# A wanted shear modulus among crystals of space group P31m

Question: which of 15 crystals of space group P31m reaches a shear modulus of 74 GPa, within 2 GPa? Candidates are taken one by one and calculated with PBEsol in VASP. Here are the mean nearest-neighbour distances of all candidates, taken from earlier calculations.

```json
[
  {"candidate": "Al6As5N", "mean nearest-neighbour distance (Å)": 2.22},
  {"candidate": "In6As5N", "mean nearest-neighbour distance (Å)": 2.43},
  {"candidate": "Al2GaB3N6", "mean nearest-neighbour distance (Å)": 1.64},
  {"candidate": "Ga5InAs6", "mean nearest-neighbour distance (Å)": 2.46},
  {"candidate": "Al3Ga3Sb2As3P", "mean nearest-neighbour distance (Å)": 2.45},
  {"candidate": "Mg3Zn2CdSe6", "mean nearest-neighbour distance (Å)": 2.50},
  {"candidate": "Hg6TeS5", "mean nearest-neighbour distance (Å)": 2.57},
  {"candidate": "Cd6TeS5", "mean nearest-neighbour distance (Å)": 2.55},
  {"candidate": "Al6P5N", "mean nearest-neighbour distance (Å)": 2.17},
  {"candidate": "ZnBe3Cd2Te3Se3", "mean nearest-neighbour distance (Å)": 2.36},
  {"candidate": "Cd6TeSe3S2", "mean nearest-neighbour distance (Å)": 2.59},
  {"candidate": "Mg6Te5Se", "mean nearest-neighbour distance (Å)": 2.70},
  {"candidate": "Al6Sb5As", "mean nearest-neighbour distance (Å)": 2.58},
  {"candidate": "Sc2AlIn3N6", "mean nearest-neighbour distance (Å)": 2.02},
  {"candidate": "Ga6As5N", "mean nearest-neighbour distance (Å)": 2.24}
]
```

To choose among the candidates, we use what earlier results show for crystals of space group P31m: a larger mean nearest-neighbour distance mostly comes with a lower shear modulus.

1. The search begins with Ga6As5N, whose shear modulus is 46 GPa.
2. The value falls short, so the next choice is Sc2AlIn3N6, with a smaller mean nearest-neighbour distance of 2.02 Å. It comes out at 55 GPa.
3. Below the target. Next is Al2GaB3N6, with a mean nearest-neighbour distance of 1.64 Å, which is smaller. The calculation gives 142 GPa.

The runs are finished, with no crystal reaching the target. The search rule and the results collected so far suggest a mean nearest-neighbour distance between 1.64 Å and 2.02 Å. Among the candidates not yet tried, none falls between these two values. The best result came from Sc2AlIn3N6, at 55 GPa.